# FeCuIr4Se8 (F-43m): volume per atom as controlled by strain along [001] under uniaxial stress

The question addressed here is what strain along [001] under uniaxial stress gives FeCuIr4Se8 (F-43m) a volume per atom of 20.514 Å³, to within 0.005 Å³. Each step is a calculation with PET-OMat-S, carried out in UPET. The available settings are limited to -0.5, 0, +0.5 and +1 %.

Run 1 is at +0.5 % and gives 20.479 Å³. The value so far is too low. Since stretching a crystal usually gives it more volume, the next run used +1 %, which gave 20.512 Å³. As this is close enough to the target of 20.514 Å³, no further runs were needed.